The target is a mean nearest-neighbour distance of 3.3378 Å for Cs2SnPbBr6 (P4/mmm), with a tolerance of 0.0100 Å. We vary the share of Br replaced by I and compute each setting with PBEsol in VASP. We restrict the calculations to the settings 0, 16.7, 66.7, 83.3 and 100 %, since the setup admits no others.

At 0 %, the first calculation yields 3.1314 Å.

With the first setting at the edge of the range and its value too low, the search has only one direction to go. It proceeds to 16.7 %, which gives 3.1345 Å.

We keep the direction and extend it to 66.7 %. The result is 3.2659 Å.

From a linear estimate through the last two points, the target lies at about 94 %. At the nearest setting, 100 %, we find 3.3342 Å.

The value falls within the tolerance. We stop the search.